I need the thickness of a film with (11-20) faces at which MgSiN2 (P3m1) has an ionisation energy of 5.110 eV, with a tolerance of 0.020 eV. To find it I ran r2SCAN calculations in the unnamed plane-wave code at several settings. My runs are limited to 6.2, 7.7, 9.3 and 10.8 Å.

Starting point: 10.8 Å, with a result of 4.708 eV. I began at one end of the available settings. The value was too low, so the only settings left to try were on one side, and I continued with 7.7 Å. It gave 4.919 eV. Since the change went the right way but fell short, the next setting is 6.2 Å, further along. Result: 5.100 eV. That is within tolerance, so I stopped there.